Identification of a crystal with a given maximum zone-centre phonon frequency without LO shift among crystals that contain selenium

Calculations with SevenNet-l3i5 in SevenNet 0.13.0 are made, one candidate after another, to find which of 10 crystals that contain selenium reaches a maximum zone-centre phonon frequency without LO shift of 271.90 cm⁻¹ within 20.00 cm⁻¹. Earlier calculations provide the volume per atom for every candidate. These values are given in the following table.

```
candidate            volume per atom (Å³)
Cd5Se4S (R3m)                        29.2
InAuSe (P4/mmm)                      30.2
Ca2ZnCdSe4 (P4/mmm)                  24.4
Sr2TeSeO6 (Pm)                       16.6
Zr2Pb2Se5S (Amm2)                    30.5
LaTaSe2O2 (R-3m)                     19.0
Cu3Ag2Se4 (P-43m)                    22.1
Gd2SeS (R-3m)                        23.5
SnPb2TeSe2 (P-3m1)                   30.9
Cd3HgSeS3 (Pm)                       27.4
```

Among crystals that contain selenium, a larger volume per atom has generally gone together with a lower maximum zone-centre phonon frequency without LO shift in earlier results, and the search makes use of this.

1. For InAuSe, the first candidate, the calculation yields 119.23 cm⁻¹.
2. A smaller volume per atom is called for, as the last value was too low. For Cd3HgSeS3, with a volume per atom of 27.4 Å³, the calculation gives 262.05 cm⁻¹.

Its value lies within the tolerance, and this crystal is accordingly the one that was sought. The search required two runs.